The question here is at which biaxial strain in its plane the mean nearest-neighbour distance of In6TeSe3S2 (single layer) reaches 2.610 Å, within 0.002 Å. We answer it with PET-MAD-S 1.6 calculations in UPET. The available settings are -1.2, 0, +1.2 and +2.4 %, and no others can be run.

Our first run is at 0 %, with a result of 2.621 Å.

So far the result is too high. The physics helps here: stretching a crystal usually moves its atoms apart. Following that, we go to -1.2 %, which gives 2.609 Å.

This is close enough to the target of 2.610 Å, which ends the search after two runs.

An interpolation between the runs puts exactly 2.610 Å at roughly -1.10 %.